Screening of films that contain chlorine for band gap

Calculations with PBE in GPAW are used to search 14 films that contain chlorine for a band gap of 2.111 eV, within 0.200 eV. One candidate is calculated at a time.

For each candidate, the mean nearest-neighbour distance is already known from previous calculations and is listed below.

| candidate | crystal structure | film | mean nearest-neighbour distance (Å) |
|---|---|---|---|
| ZnCl2(110) | I-42d | 8.3 Å | 2.23 |
| CdSbS2Cl(001) | Pnma | 19.2 Å | 2.54 |
| Bi4PClO4(010) | C2/m | 5.8 Å | 2.32 |
| Cs2CdCl4(100) | I4/mmm | 13.4 Å | 2.88 |
| NaAgCl2(110) | – | 8 Å, Ag at the surface | 2.68 |
| NaCl(110) | rock salt | 8.1 Å | 2.73 |
| TiBrCl(100) | P4/nmm | 6.9 Å | 2.62 |
| Na5I2Cl3(100) | C2/m | 18.4 Å | 2.83 |
| CsCl(001) | rock salt | 14.2 Å | 3.50 |
| Tl3ICl2(11-20) | P-6m2 | 9.2 Å | 3.07 |
| GaCuAsCl(010) | Cc | 7.9 Å | 2.31 |
| K2PdCl6(111) | Fm-3m | 23.0 Å | 2.59 |
| Ti2NCl(11-20) | P-6m2 | 9.0 Å | 2.17 |
| NaAgBrCl(11-20) | R3m | 6.2 Å | 2.61 |

For films that contain chlorine, earlier results indicate that the band gap is mostly larger where the mean nearest-neighbour distance is larger. This trend is used to select the next candidate. Starting with CsCl(001), the calculation yields a band gap of 4.634 eV. Since the result exceeds the target, the next candidate should have a smaller mean nearest-neighbour distance. This is Na5I2Cl3(100) (2.83 Å), which gives 3.562 eV. The result lies above the target, so K2PdCl6(111) is taken next because of its smaller mean nearest-neighbour distance of 2.59 Å. It gives 1.214 eV. The linear estimate based on the last two results corresponds to a mean nearest-neighbour distance of approximately 2.68 Å. The next candidate is therefore NaAgCl2(110), with 2.68 Å, which gives 2.238 eV. The crystal sought has thus been found after four runs.